# Finding the share of Hg replaced by Zn at which Cd3Hg2Te4Se (I-4m2) reaches a target lattice parameter a

At what share of Hg replaced by Zn is the lattice parameter a of Cd3Hg2Te4Se (I-4m2) equal to 4.5047 Å, within 0.0070 Å? We answer with PBEsol runs in SIESTA 5.4.2. We may compute the crystal at 0, 25, 50, 75 and 100 % and at no other setting.

Run 1, at 100 %, gives 4.3945 Å.

Result of the first run: too low, at the end of the range. Hence the search continues on the one remaining side, with 75 %, which gives 4.4315 Å.

A linear estimate gives about 26 %. The nearest setting that can be run is 25 %. It gives 4.4999 Å.

This lies within the tolerance, so the search ends after three runs.